Among 14 crystals that contain tin, a crystal with a Young's modulus of 25.28 GPa, within 3.00 GPa, was sought by calculating the Young's modulus of one candidate after another with optB88-vdW in CP2K 2026.2. The table below lists the candidates together with their formation energy, taken from earlier calculations.

```
candidate           formation energy (eV/atom)
Hf2SnS6 (C2/m)                           -1.38
Si2Ge3Sn (Imm2)                           0.06
SnBiSbTe4 (R3m)                          -0.23
SiSn (zinc blende)                        0.17
PtSnS4 (P-3m1)                           -0.50
WSnSe2S2 (P3m1)                          -0.34
CsSnI2Cl (P4/mmm)                        -1.40
TaSnS4 (P2/m)                            -0.88
SnPb3Te4 (Pm-3m)                         -0.41
CsSnICl2 (P4/mmm)                        -1.52
SnSeS (P3m1)                             -0.37
HfSn3SeS7 (Pm)                           -0.76
GeSn2Te2Se (P-3m1)                       -0.29
Si7Ge4Sn3 (Cm)                            0.10
```

The choice was guided by earlier results for crystals that contain tin, in which a higher formation energy usually accompanied a higher Young's modulus.

1. The initial candidate, TaSnS4, has a calculated Young's modulus of 60.45 GPa.
2. Too high a value calls for a lower formation energy, so CsSnICl2, with -1.52 eV/atom, follows and gives 23.64 GPa.

Its result meets the target of 25.28 GPa within the tolerance, which identifies it as the crystal sought.